Setting the mean nearest-neighbour distance of Gd2O3 (P-3m1) by variation of strain along [11-20] under uniaxial stress

For Gd2O3 (P-3m1), the strain along [11-20] under uniaxial stress is sought at which the mean nearest-neighbour distance equals 2.2919 Å to within 0.0010 Å. The mean nearest-neighbour distance is calculated with MACE-MPA-0+D3(BJ) using MACE. Calculations could be carried out only at the following settings: -3, -2, -1 and 0 %.

At 0 %, the result was 2.3075 Å.

Given that stretching a crystal usually moves its atoms apart, a value that is too high indicates on which side the next setting should lie. Accordingly, −2 % was chosen and gave 2.2914 Å. This result falls within the accepted tolerance around the target of 2.2919 Å. No further setting was tested.